The aim is to find the thickness of a film with (001) faces that brings the density of states near the Fermi level of WSi2 (I4/mmm) to 1.1 states/eV per atom within 0.1 states/eV per atom, using rev-vdW-DF2 calculations performed in CP2K. The calculations used structures previously relaxed with PBEsol. The available runs are restricted to the settings 3.9, 7.8, 11.7 and 15.7 Å.

The search starts at 7.8 Å, where the result is 0.6 states/eV per atom. This is below the target, and a single run does not show in which direction to move. A second run is therefore made at 15.7 Å. It gives 0.4 states/eV per atom.

The direction of the last step was wrong. A run at 3.9 Å, on the other side, gives 1.1 states/eV per atom. The result agrees with the target of 1.1 states/eV per atom within the tolerance, so no further run is needed.